We sought the biaxial strain in the (0001) plane at which the mean nearest-neighbour distance of HfTiSi (P6_3/mmc) reached 2.694 Å to within 0.002 Å, using PET-OMAD-S calculations in UPET. Runs were possible only at -1.2, 0, +1.2 and +2.4 %.

The search began at 0 %, with a result of 2.665 Å. The result so far was too low. It is known that stretching a crystal usually moves its atoms apart, so +2.4 % was chosen next and gave 2.694 Å. This met the target of 2.694 Å within the tolerance after two runs in total.